## CaMg2Sb2 (P-3m1): adjusting pressure to reach a given Young's modulus

We looked for the pressure that brings the Young's modulus of CaMg2Sb2 (P-3m1) to 84.73 GPa (tolerance 1.00 GPa), calculating with PET-OMAD-S in UPET 0.3.1. The settings open to us are limited to 0, 2, 4, 6 and 8 GPa.

The run at 0 GPa comes out at 65.18 GPa. The opening run used the end setting and fell short. Only one side of the range is left to try, so the next run uses 4 GPa, giving 78.78 GPa. A straight line through the last two runs reaches the target at about 5.8 GPa. The nearest available setting is 6 GPa, which gives 84.85 GPa. Close enough to 84.73 GPa, so the search is complete.